Which of these 14 crystals of two elements reaches a volume per atom of 22.87 Å³, to within 0.80 Å³? Candidates were calculated one by one, RPBE+D4 in VASP. Candidates with their known mean atomic mass:

| candidate | mean atomic mass (u) |
|---|---|
| CdSe (wurtzite) | 96 |
| HfO2 (P4_2/nmc) | 70 |
| HgTe (zinc blende) | 164 |
| SiC (P6_3mc) | 20 |
| BeTe (zinc blende) | 68 |
| PbO2 (fluorite) | 80 |
| ZnSe (zinc blende) | 72 |
| LiF (CsCl type) | 13 |
| AlN (rock salt) | 20 |
| TiAl3 (I4/mmm) | 32 |
| TaAs (I4_1md) | 128 |
| AuW (zinc blende) | 190 |
| AlNi3 (Cu3Au type) | 51 |
| BaO (rock salt) | 77 |

For crystals of two elements, previous results show a trend: higher mean atomic mass, mostly larger volume per atom. The choice of candidates follows it.

The calculated volume per atom of AlN, the first candidate, is 8.06 Å³.

That is below target. Next is CdSe, with a higher mean atomic mass of 96 u. Result: 28.75 Å³.

Linear estimate from the last two points: mean atomic mass about 74 u. Nearest candidate left: ZnSe at 72 u. Result: 22.56 Å³.

This crystal meets the target within the tolerance. Total: three runs.